It was to be determined which of 9 crystals that contain sulfur has a mean nearest-neighbour distance of 2.650 Å within 0.020 Å. Candidates were calculated one after the other using MACE at the MACE-MPA-0 level.

For all candidates, the mean atomic mass was known beforehand. The values are given below.

| candidate | structure | mean atomic mass (u) |
|---|---|---|
| Cd6TeSe2S3 | Cm | 88.0 |
| Ni3Se2S | Cmcm | 61.0 |
| Zr4SeC2S | P-6m2 | 62.5 |
| MgZnCd2SO3 | Pm | 49.3 |
| Cd5SeS4 | Imm2 | 76.9 |
| Zr2HfSiS8 | P-4m2 | 53.8 |
| Mg3Se2S | I-4m2 | 43.8 |
| ZnCdSeS | Pmc2_1 | 72.2 |
| Hg5TeS4 | I-4m2 | 125.9 |

The selection is guided by earlier results for crystals that contain sulfur, in which a higher mean atomic mass mostly went with a larger mean nearest-neighbour distance. The calculations began with Mg3Se2S, whose mean nearest-neighbour distance came out as 2.544 Å. Since the last result was too low, a candidate with a higher mean atomic mass was taken. For Ni3Se2S (61.0 u), 2.218 Å was obtained. Against expectation, the value for Ni3Se2S lies further from the target. Evidently the mean atomic mass does not determine the outcome alone. The search was continued. A result below the target was obtained, so Cd6TeSe2S3 was selected, having a higher mean atomic mass of 88.0 u. The calculation gave 2.632 Å. This crystal is therefore the one that was sought, and the search is ended.